For Al2Ag2SeS3 (C2), which biaxial strain in the (001) plane brings the band gap to 1.71 eV? We accept a result within 0.01 eV. Calculations are done with PBEsol, using GPAW 26.7.0. Runs are possible only at -3, -1.5, 0, +1.5 and +3 %.

At −1.5 %, the first run gives 1.67 eV. The value is too low. We do not yet know the direction, so we try −3 %. This gives 1.73 eV. Result: no setting works. −3 % and −1.5 % sit next to each other and bracket 1.71 eV. Neither is close enough. The nearest is −3 % at 1.73 eV. Interpolating linearly between them gives about −2.5 %.